The target is a minimum direct gap of 0.299 eV ± 0.070 eV. Among 11 films that contain nitrogen, candidates are calculated one by one using PBEsol (VASP 6.6.1).

From earlier calculations, the candidates have the following mean nearest-neighbour distances:

\begin{tabular}{lrrr}
\hline
candidate & crystal structure & film & mean nearest-neighbour distance (Å) \\
\hline
ScGaN2(11-20) & R-3m & 4.7 Å & 2.033 \\
Sr4MgZnN4(100) & Cmmm & 10.8 Å & 2.154 \\
AlGa2N3(10-10) & – & 8 Å, Al at the surface & 1.851 \\
In3SbPN(11-20) & P3m1 & 8.1 Å & 2.376 \\
Sc2InN3(10-10) & P-3m1 & 11.2 Å & 2.122 \\
Al3P2N(11-20) & P3m1 & 3.6 Å & 2.071 \\
LuN(001) & rock salt & 7.0 Å & 2.281 \\
BN(10-10) & wurtzite & 6.6 Å & 1.418 \\
InAlN2(010) & Cm & 8.3 Å & 1.920 \\
NaLiAsPN4(100) & I-4 & 9.9 Å & 1.788 \\
Ga3AlN4(11-20) & P3m1 & 7.9 Å & 1.877 \\
\hline
\end{tabular}

Previous results for films that contain nitrogen establish a tendency for the minimum direct gap to be smaller where the mean nearest-neighbour distance is larger. The search makes use of this. The search starts with InAlN2(010): 1.087 eV. This is above the target, so the next candidate has a larger mean nearest-neighbour distance: Al3P2N(11-20), with a mean nearest-neighbour distance of 2.071 Å. It gives 1.827 eV. Al3P2N(11-20) departs from the assumed trend, so factors other than mean nearest-neighbour distance also contribute. The search continues. The next candidate, In3SbPN(11-20), has a larger mean nearest-neighbour distance of 2.376 Å, chosen because the last result was too high. Its result is 0.310 eV. With this result, the crystal matching the target of 0.299 eV is found.